Candidate single layers for a prescribed ionisation energy

We seek a crystal with an ionisation energy of 6.08 eV, within 0.06 eV, among 10 single layers. Each candidate is calculated in turn with LDA, using PySCF. Before these calculations, all structures had been relaxed with PBE+D3(BJ). Previous calculations have determined the band gap of all candidates. The table gives these results.

| candidate | band gap (eV) |
|---|---|
| ZnPbSe2 | 1.30 |
| Bi4AsTe4Cl | 0.21 |
| As | 0.26 |
| BiSbTe3 | 0.78 |
| BiI3 | 2.43 |
| BiSb3Te6 | 0.78 |
| InS | 1.67 |
| BiSb3Te2Se4 | 0.80 |
| GeSn3Se8 | 0.35 |
| HfS3 | 0.97 |

Earlier work on single layers links the band gap to the ionisation energy. Where the band gap is larger, the ionisation energy is mostly higher as well. This guides the selection.

First, BiI3 is examined. Its ionisation energy is 6.76 eV. The result is above the target. Moving to a smaller band gap leads to ZnPbSe2, whose band gap is 1.30 eV. The calculation gives 6.08 eV. This crystal is therefore the one sought, and the search ends.